Pressure and the mean nearest-neighbour distance of Re (hcp)

The question addressed here is at which pressure the mean nearest-neighbour distance of Re (hcp) comes to 2.738 Å within 0.001 Å. Calculations with EAM in LAMMPS 22 Jul 2025 provide the answer. Calculations are available only at the settings 0, 2.5, 5, 7.5 and 10 GPa.

A first calculation at 0 GPa yields 2.740 Å.

It is known that pressure usually brings the atoms closer together. As the result so far is too high, the search moves to 5 GPa, where the value is 2.728 Å.

The runs at 0 GPa and 5 GPa enclose the target. An intermediate setting, 2.5 GPa, gives 2.734 Å.

No available setting meets the target within the tolerance. The target of 2.738 Å lies between the results for the neighbouring settings 0 GPa and 2.5 GPa, but neither result is close enough. The nearest is 0 GPa, with 2.740 Å, and a linear interpolation between the two reaches the target at about 0.8 GPa.